The question here is which biaxial strain in the (001) plane gives Hf2S3O (P2_1) a band gap of 1.267 eV, within 0.005 eV. We calculate the band gap with PBE, using ABINIT. We can only run the calculations at -2.4, -1.2, 0, +1.2 and +2.4 %.

We begin with a run at -2.4 %, which gives 1.367 eV. I start at one end of the range, and the result is too high. This leaves settings on one side only. With -1.2 %, the value becomes 1.346 eV. Drawing a straight line through the last two results, we place the target at about +3.3 %. At +2.4 %, the nearest setting we can use, the result is 1.265 eV. The run at +2.4 % gives 1.265 eV and so meets the target. In all, we make three runs.